# Strain along [001] under uniaxial stress required for a target transverse strain in Ti3NbSi2Ge2 (Pmmm)

Goal: a transverse strain of -0.8 % for Ti3NbSi2Ge2 (Pmmm), within 0.1 %, set by strain along [001] under uniaxial stress. All runs are r2SCAN calculations in VASP 6.6.1. Permitted settings for the runs are -2, -1, +1 and +2 %. Intermediate values are not available.

A first calculation at -1 % yields 0.4 %. The current value is too high, and a crystal that is stretched in one direction usually shrinks across it. The search therefore moves to +1 %. The result there is -0.4 %. A straight line through the last two runs reaches the target near +2.0 %. The nearest available setting, +2 %, gives -0.8 %. That meets the target within the tolerance. The search stops here after three runs.